Selecting from crystals that contain chlorine by their maximum zone-centre phonon frequencies without LO shift

Calculations with PET-OMat-S, carried out in UPET for one candidate after another, are used to find which of 14 crystals that contain chlorine has a maximum zone-centre phonon frequency without LO shift of 340.67 cm⁻¹ within 20.00 cm⁻¹. The table that follows lists the bulk modulus of each candidate, taken from earlier calculations.

```
candidate,structure,bulk modulus (GPa)
Y2Mn2N3Cl3,P-6m2,49
K3Fe2Cl7,I4/mmm,22
Cd2PCl,P3m1,25
NaHgCl2,P4/mmm,27
Li4AgCl5,Immm,33
Ti4HCl,P2/m,103
Hf2NCl,P-6m2,125
YTaP2Cl2,R-3m,62
Co2NCl,P3m1,85
NaCuCl2,P4/mmm,38
CsPbI2Cl,Pmmm,14
In3BrCl2,P-6m2,17
CsLaCl4,R-3m,21
ZnTl2Cl4,P2_1,8
```

For crystals that contain chlorine, earlier results link a higher bulk modulus to a higher maximum zone-centre phonon frequency without LO shift in most cases. The choice of the next candidate follows this rule. We begin with Cd2PCl, which gives 290.94 cm⁻¹. Being too low, the value points to a higher bulk modulus. Accordingly, Li4AgCl5 (33 GPa) is calculated next, giving 336.26 cm⁻¹. With 336.26 cm⁻¹, Li4AgCl5 reaches the target of 340.67 cm⁻¹ within the tolerance. The search took two runs.